Using the unnamed code and PBEsol, we sought the share of Sb replaced by P at which the maximum zone-centre vibration frequency of In2SbAs (P3m1) comes to 204 cm⁻¹, with a tolerance of 6 cm⁻¹. No setting other than 0, 33.3, 66.7 and 100 % can be run.

At 66.7 %, the starting value is 314 cm⁻¹. That is too high, and one run does not show which way to go, so a second run follows at 0 %. It gives 206 cm⁻¹. This lies close enough to the target of 204 cm⁻¹, and the search is complete after two runs.